The question addressed here is the strain along a shortest lattice vector under uniaxial stress needed for the minimum direct gap of Mo2Se3S (single layer) to reach 2.09 eV within 0.01 eV. It is answered by HSE06@PBE calculations run in GPAW. Before these calculations, all structures were relaxed with PBEsol. Calculations are available only at 0, +0.8, +1.6 and +3.2 %.

The initial run is made at 0 % and gives 2.11 eV.

A value that is too high at the extreme setting of the range leaves only one direction open. The search continued with +1.6 % and obtained 2.07 eV.

A straight line through the last two runs reaches the target at about +0.80 %. The nearest available setting is +0.8 %, which gives 2.09 eV.

This lies within the tolerance, and the search ends after three runs.